At which biaxial strain in the (001) plane does the mean nearest-neighbour distance of Ga2O3 (C2/m) come to 1.859 Å, within 0.001 Å? This is determined below with PET-MAD-S 1.6+D3(BJ) in UPET 0.3.1. The settings considered here are restricted to 0, +1.2, +2.4 and +3.6 %.

Starting at 0 %, the calculation gives 1.857 Å. It is known that stretching a crystal usually moves its atoms apart. With the current value too low, the calculation was therefore repeated at +2.4 %, which yielded 1.869 Å. The target lies between the results at 0 % and +2.4 %, so +1.2 % is tried next, giving 1.864 Å. The results for 0 % and +1.2 % lie on either side of 1.859 Å, and no other settings are available between them. Since both miss the tolerance, the search is concluded without success. The closer result, 1.857 Å, belongs to 0 %, and a linear estimate places the target near +0.3 %.